A target minimum direct gap among crystals of space group P3m1 that contain nitrogen

Which of 8 crystals of space group P3m1 that contain nitrogen has a minimum direct gap of 2.40 eV, within 0.10 eV? We compute the minimum direct gap one candidate at a time with mBJ in VASP 6.6.1. The geometries come from an earlier r2SCAN relaxation.

Listed below is the mean atomic mass of each candidate, already known:

| candidate | mean atomic mass (u) |
|---|---|
| YScAlN3 | 34 |
| AlGa4InN6 | 42 |
| Ga2InBN4 | 40 |
| Al5BN6 | 19 |
| YScInN3 | 48 |
| YScGaN3 | 41 |
| AlGaBN3 | 25 |
| Al5GaN6 | 24 |

The choice is guided by earlier results for crystals of space group P3m1 that contain nitrogen: where the mean atomic mass is higher, the minimum direct gap is mostly smaller.

1. We start with AlGaBN3, which gives 4.23 eV.
2. Above the target, hence Ga2InBN4 next, whose mean atomic mass of 40 u is higher. Result: 1.76 eV.
3. The last two results, joined by a straight line, suggest a mean atomic mass of roughly 36 u. The remaining candidate nearest to it, YScAlN3 at 34 u, yields 2.37 eV.

The target, 2.40 eV, is met within tolerance, so the search ends with this crystal after three runs.